# Finding a crystal with a chosen elastic constant C33 among crystals of space group P4_2/mnm

Consider 9 crystals of space group P4_2/mnm. Using PBEsol in the unnamed code, we calculate the elastic constant C33 candidate by candidate until one reaches 342.3 GPa within 8.0 GPa. From earlier calculations we have the formation energy for each candidate. These values are shown below.

```
candidate	formation energy (eV/atom)
LuCo4P2	-0.85
NbNi4P2	-0.73
LuPt4P2	-0.79
ZrO2	-3.45
MgBi2O6	-1.31
ZnO	-1.44
MgCu4P2	-0.26
MgSb2O6	-1.81
LuPd4P2	-0.84
```

For crystals of space group P4_2/mnm, earlier results indicate that formation energy and elastic constant C33 mostly run against each other. A higher formation energy tends to mean a smaller value of elastic constant C33, and we let this steer the search. The first candidate is LuCo4P2, and its elastic constant C33 comes out as 382.9 GPa. The value lies above the target, so the next candidate should have a higher formation energy. We take MgCu4P2, with -0.26 eV/atom, and obtain 184.5 GPa. Joining the last two results by a straight line, we expect the target near a formation energy of -0.73 eV/atom. The closest remaining candidate is NbNi4P2, at -0.73 eV/atom, which yields 346.7 GPa. This crystal is therefore the one we were looking for.